### Target maximum zone-centre phonon frequency without LO shift of WMoO6 (P4/mmm): scan over biaxial strain in the (001) plane

This search looked for the biaxial strain in the (001) plane at which WMoO6 (P4/mmm) had a maximum zone-centre phonon frequency without LO shift of 838 cm⁻¹, within 5 cm⁻¹. All runs used PET-OMat-S in UPET 0.3.1. Only the settings 0, +0.5, +1 and +1.5 % were accessible to the calculations.

The search began with a run at +1 % and a result of 910 cm⁻¹.

The value was above the target. Since a single run gave no direction, we tried +1.5 % next, which gave 841 cm⁻¹. This was close enough to the target, and we stopped the search at that point.